**CsTaS3 (P6_3mc): finding the biaxial strain in the (0001) plane that gives the wanted volume per atom**

For CsTaS3 (P6_3mc), at which biaxial strain in the (0001) plane does the volume per atom come to 28.9 Å³ within 0.1 Å³? This is settled by PET-OMat-S calculations in UPET 0.3.1. Only -2, -1, 0, +1 and +2 % are on offer as run settings.

We begin at 0 %, which gives 30.1 Å³. Current result too high. Physically, stretching a crystal usually gives it more volume. That points towards −2 %, which returns 28.9 Å³. That is near enough to 28.9 Å³. Search finished after two runs.